## Selecting one of the crystals of space group P3m1 by maximum zone-centre phonon frequency without LO shift

I looked among 9 crystals of space group P3m1 for a maximum zone-centre phonon frequency without LO shift of 579 cm⁻¹, within 20 cm⁻¹. The maximum zone-centre phonon frequency without LO shift was calculated for one candidate after another, with PBE in SIESTA.

The table below lists the mean nearest-neighbour distance of each candidate, taken from earlier calculations.

```json
[
  {"candidate": "CdAg2Sn", "mean nearest-neighbour distance (Å)": 2.9712},
  {"candidate": "ZnCdTe2", "mean nearest-neighbour distance (Å)": 2.7596},
  {"candidate": "Mg2Zn2SeS3", "mean nearest-neighbour distance (Å)": 2.4279},
  {"candidate": "GaAuO2", "mean nearest-neighbour distance (Å)": 1.9884},
  {"candidate": "ZnHgS2", "mean nearest-neighbour distance (Å)": 2.4403},
  {"candidate": "MgGeN2", "mean nearest-neighbour distance (Å)": 1.9106},
  {"candidate": "Cd3HgSeS3", "mean nearest-neighbour distance (Å)": 2.5953},
  {"candidate": "NiPdTeSe", "mean nearest-neighbour distance (Å)": 2.6439},
  {"candidate": "Al3SbAs2", "mean nearest-neighbour distance (Å)": 2.5232}
]
```

For crystals of space group P3m1, earlier results indicate that a larger mean nearest-neighbour distance mostly goes with a smaller value of maximum zone-centre phonon frequency without LO shift, and I chose the candidates with this in mind.

1. For the first candidate, CdAg2Sn, the maximum zone-centre phonon frequency without LO shift is 152 cm⁻¹.
2. That is too low, so I turned next to a crystal with a smaller mean nearest-neighbour distance: Mg2Zn2SeS3, whose mean nearest-neighbour distance is 2.4279 Å. It gives 390 cm⁻¹.
3. A straight line through the last two results puts the target at a mean nearest-neighbour distance of about 1.9965 Å. Of the remaining candidates, GaAuO2 comes nearest, at 1.9884 Å. It gives 657 cm⁻¹.

After three runs, the search ends without a match. From the results so far and the rule that guided the search, I expected the wanted crystal to have a mean nearest-neighbour distance between 1.9884 Å and 2.4279 Å, but none of the untried candidates falls in that range. The closest result was that of GaAuO2, at 657 cm⁻¹.